Finding the share of Ti replaced by Ge at which TiO2 (P6_222) reaches a target lattice parameter a

We look for the share of Ti replaced by Ge at which TiO2 (P6_222) has a lattice parameter a of 5.37 Å. A difference of 0.02 Å is allowed. The runs use r2SCAN in VASP 6.6.1. Only a fixed set of settings can be used. These are 0, 33.3, 66.7 and 100 %.

We begin with 66.7 % and obtain 5.56 Å.

Too high. With only one point, the direction is unclear. A run at 0 % gives 5.72 Å.

That step made things worse. We go the other way, to 100 %, which gives 5.37 Å.

It is within the tolerance. So three runs were enough to reach the target.

The next table gives every run from this text, from first to last.

| share replaced (%) | a (Å) |
|---|---|
| 66.7 | 5.56 |
| 0 | 5.72 |
| 100 | 5.37 |